Runs with PBE in VASP are used to find the biaxial strain in the (001) plane at which the strain normal to the plane of GaInSbAs (Pmm2) equals 0.99 % within 0.20 %. Calculations are available only at the following settings: -2.4, -1.2, +1.2 and +2.4 %.

A first calculation at +2.4 % yields -2.30 %. So far the result is too low. It is known that a crystal that is stretched in a plane usually gets thinner across it. The search therefore continues with -1.2 % and obtains 1.11 %. The result is close enough to the target of 0.99 %, and the search stops here. Interpolating between the runs puts the exact value of 0.99 % at about -1.07 %.